This report follows a search among 10 films that contain germanium. The target is an ionisation energy of 4.76 eV within 0.20 eV, and we calculate each candidate with revPBE in GPAW. The crystal structures come from an earlier relaxation with PBE.

For each candidate, the band gap is already known from earlier calculations:

| candidate | crystal structure | film | band gap (eV) |
|---|---|---|---|
| Ge2TeS(010) | Cm | 12.1 Å | 1.0 |
| TiGeO4(010) | Cmmm | 16.3 Å | 1.1 |
| SiGeSn2(110) | C2/m | 12.2 Å, H-capped | 0.9 |
| Si3GeSn2C4(11-20) | P3m1 | 3.4 Å | 0.9 |
| SiGeO4(100) | P-42_1m | 8.7 Å | 2.8 |
| ZnGeN2(010) | Pna2_1 | 9.7 Å | 1.6 |
| Si2GeSn3(010) | Imm2 | 4.3 Å, H-capped | 0.7 |
| GeSnO4(001) | P2_1/c | 7.7 Å | 1.1 |
| GeO2(100) | rutile | 6.7 Å | 2.3 |
| Si4GeSn(100) | Imm2 | 8.1 Å, H-capped | 1.0 |

The search relies on earlier results for films that contain germanium, in which a larger band gap mostly comes with a higher ionisation energy.

First we calculate Si2GeSn3(010) and obtain 4.34 eV. Too low. We therefore turn to SiGeSn2(110), whose band gap is larger at 0.9 eV, and obtain 4.57 eV. This crystal meets the criterion, and the search closes.